We require the pressure that brings the volume per atom of AlB7N8 (P-6m2) to 9.18 Å³ (tolerance 0.07 Å³). Runs were made with UPET at the PET-OMat-S+D3(BJ) level. For this study, calculations are possible at 0, 1.5, 3 and 6 GPa and at no other setting.

The first run, at 1.5 GPa, gives 9.58 Å³. It is known that pressure lowers the volume per atom. As the present value is too high, the next run uses 3 GPa, which returns 9.15 Å³. This is within tolerance of the target, so the search ends after two runs. For exactly 9.18 Å³, interpolation between the runs gives a setting of about 2.90 GPa.